Searching crystals that contain tellurium for a wanted density

Which of 11 crystals that contain tellurium has a density of 5.31 g/cm³, within 0.05 g/cm³? I calculated the density for one candidate at a time, using PBE in Quantum ESPRESSO.

Each candidate's mean atomic mass is known beforehand and listed here.

```
candidate     structure  mean atomic mass (u)
ZnCd4Te3S2          R3m                    96
Mn2TeSe           P-4m2                    79
CdCu2SiTe4        I-42m                    97
Zn5Te3Se2         I-4m2                    87
Zn7Te2Se2S3        Imm2                    69
Ge4Te3Se            R3m                    94
ZnBe2CdTeSe3       Pmm2                    70
TeSe             P4/mmm                   103
Na2Li2TeSe3        P3m1                    53
Zn5Te2S3            R3m                    68
Zn2TeSe           P-4m2                    84
```

For crystals that contain tellurium, earlier results show a higher density mostly in those with a higher mean atomic mass. The search follows this.

1. Mn2TeSe comes first. The calculation gives 4.50 g/cm³.
2. Too low. I moved to a higher mean atomic mass with CdCu2SiTe4 (97 u), which gives 5.58 g/cm³.
3. The linear estimate from the last two results is a mean atomic mass of about 92 u. The closest remaining candidate is Ge4Te3Se, at 94 u, giving 5.74 g/cm³.
4. Against the rule of thumb, Ge4Te3Se moved the value away from the target. The mean atomic mass evidently does not decide alone. I continued from there. Since the value is too high, the next choice is Zn2TeSe, whose mean atomic mass is lower at 84 u. The result is 5.28 g/cm³.

This is the crystal in question. The search is finished after four runs.